Among 12 crystals of four elements, one with a band gap of 5.163 eV, within 0.300 eV, was sought. Candidates were calculated one after another with GLLB-SC, using GPAW. The calculations used structures previously relaxed with r2SCAN. Each candidate's mean atomic mass had been known before the search and is given here.

| candidate | mean atomic mass (u) |
|---|---|
| BeCdSeS (Pmm2) | 58.11 |
| NaLiMg2F6 (Amm2) | 19.25 |
| ZrHf2TiO8 (C222) | 52.01 |
| NaCNO (R3m) | 16.25 |
| Ta2SbAsO8 (P1) | 57.21 |
| KAs4BrO6 (P6/mmm) | 42.89 |
| Cd4TeSe2S (P3m1) | 95.91 |
| YScInN3 (C2/m) | 48.45 |
| NaAuRe2O8 (I-4) | 60.03 |
| ZnCd3Te2Se2 (Amm2) | 101.97 |
| BaZr2PbO6 (P4/mmm) | 62.30 |
| Zr2Hf2SeS7 (Cm) | 70.23 |

In earlier results for crystals of four elements, those with a higher mean atomic mass tended to have a smaller band gap. Candidates were chosen with this in mind. First, NaAuRe2O8 was taken, giving a band gap of 2.682 eV. The value lay below the target, so KAs4BrO6, with a lower mean atomic mass (42.89 u), followed. It gave 5.301 eV. This was the crystal sought, and the search ended after two runs.